Crystals that contain tantalum: locating a crystal with a prescribed density

Among 11 crystals that contain tantalum, the aim was to find one with a density of 7.2 g/cm³ within 0.3 g/cm³. The density was calculated for one candidate at a time with PBE in the unnamed plane-wave code. The mean atomic mass was already known for every candidate and is listed below.

| candidate | structure | mean atomic mass (u) |
|---|---|---|
| TaWTe8 | P422 | 138.56 |
| Ta3NbC4 | Pm-3m | 85.47 |
| YScTa2O8 | C2 | 51.98 |
| Ta3Se3S | Cm | 115.97 |
| Ti2TaMoCN3 | P3m1 | 53.33 |
| HfTa2C3 | Immm | 96.07 |
| TiTaSi2 | Pm | 71.25 |
| Ta3SiGe4 | P-43m | 107.68 |
| TaRu | CsCl type | 141.01 |
| ZrHfTaN3 | P3m1 | 82.11 |
| Ta2Pt3Ir3B2 | P4mm | 154.54 |

Among crystals that contain tantalum, earlier results showed that the density was mostly higher where the mean atomic mass was higher, and candidates were chosen accordingly. The search began with Ti2TaMoCN3, which gave 8.5 g/cm³. The result was too high, so a crystal with a lower mean atomic mass was chosen next: YScTa2O8, with a mean atomic mass of 51.98 u. It gave 7.2 g/cm³. This crystal met the requirement, and the search ended after two runs.